In this exercise we look among 12 crystals of space group Pm for one with a band gap of 0.9 eV, within 0.1 eV. The band gap is calculated for one candidate at a time with HSE06 in VASP 6.6.1. The structures entering these calculations come from an earlier relaxation with PBE. We can use the mean atomic mass, which is already known for all candidates, and which the table below lists.

| candidate | mean atomic mass (u) |
|---|---|
| Sb2Te2Se | 115.5 |
| BaTiSO2 | 49.9 |
| In8As7P | 92.1 |
| Ge3SnTe2Se2 | 93.7 |
| Ga8As7P | 69.6 |
| TaV2SbO10 | 40.3 |
| Al8As7P | 48.2 |
| Al5GaSb3As2P | 62.6 |
| Cd5HgTe2SeS3 | 99.4 |
| TaV2PO10 | 33.8 |
| CsK3Ag2Bi2 | 110.5 |
| Al2Ga2Sb3As | 79.2 |

Since earlier results for crystals of space group Pm show that those with a higher mean atomic mass mostly have a smaller band gap, we let the mean atomic mass guide our choice.

As a first candidate we take Ga8As7P, which gives 1.2 eV.

Because the value is above the target, we look for a higher mean atomic mass and take Al2Ga2Sb3As (79.2 u). Its result is 0.8 eV.

This matches the target of 0.9 eV, so the search stops after two runs.